This memo reports a search among 12 crystals of space group C2/m for one with a Debye temperature of 336.6 K, to within 10.0 K. Candidates are calculated one after another with MACE-MPA-0 using MACE 0.3.16. For each candidate, the volume per atom is already known from earlier calculations:

| candidate | volume per atom (Å³) |
|---|---|
| MgS2 | 20.6 |
| ScGaIn4N6 | 12.3 |
| TiZnO3 | 12.0 |
| TaAl6W | 14.8 |
| Sr2HfSnO6 | 13.8 |
| CaZnO2 | 12.2 |
| LaYRu4As4 | 18.3 |
| MgHfO3 | 12.8 |
| ScAl6GaN8 | 9.1 |
| Li2ZrNiO4 | 10.3 |
| Ba2LaTaO6 | 16.6 |
| Mg4ZrSiO8 | 11.1 |

Within crystals of space group C2/m, the volume per atom and the Debye temperature have tended to move in opposite directions: those with a larger volume per atom mostly have a lower Debye temperature. This informs the choice.

1. The first candidate is ScGaIn4N6, and its Debye temperature comes out as 486.2 K.
2. The value is above target. A larger volume per atom should help, so TaAl6W (volume per atom 14.8 Å³) was run next and gives 509.2 K.
3. Contrary to the trend, TaAl6W moves the result away from the target. The search proceeds with volume per atom as a rough guide only. With the result too high, the search moves to LaYRu4As4, whose volume per atom is 18.3 Å³, a larger value. It yields 324.1 K.
4. Since the result falls short, Ba2LaTaO6 is chosen for its smaller volume per atom of 16.6 Å³. Result: 335.5 K.

The crystal meets the requirement, so no further candidates are checked. Total: four runs.